We look for a crystal with a minimum direct gap of 1.230 eV within 0.030 eV among 16 crystals of space group P3m1. Each candidate gets its own LDA calculation in GPAW 26.7.0. Before these calculations, rVV10 relaxes the crystal structures. The mean atomic mass is known beforehand for every candidate, as the table shows.

```
candidate,mean atomic mass (u)
WMoTe2Se2,115.49
Ga2PI,74.33
WMoTe3S,115.77
WMoSeS3,75.82
Y3GeSbS7,57.13
ZrSnSeS3,64.18
InGe2SbTe5,113.32
WMoTe2S2,99.85
Sc3GeSbS7,46.14
In3GeSbS7,63.61
InGeBi3Te7,142.30
HfSnSeS3,78.73
GeBi3SbS7,87.15
W2SeS3,90.47
GeBi2Sb2Te7,135.61
ScGeSnSbSe5,83.66
```

Earlier results for crystals of space group P3m1 show that those with a higher mean atomic mass mostly have a smaller minimum direct gap. We use this to guide the choice.

We start with Ga2PI, which gives 0.622 eV.

That is too low, so we take a crystal with a lower mean atomic mass: Y3GeSbS7, with 57.13 u. It gives 1.108 eV.

A linear estimate from the last two results suggests a mean atomic mass of roughly 52.81 u. The closest remaining candidate is Sc3GeSbS7 (46.14 u), which yields 1.227 eV.

The result satisfies the target 1.230 eV, so the search ends here. It takes three runs.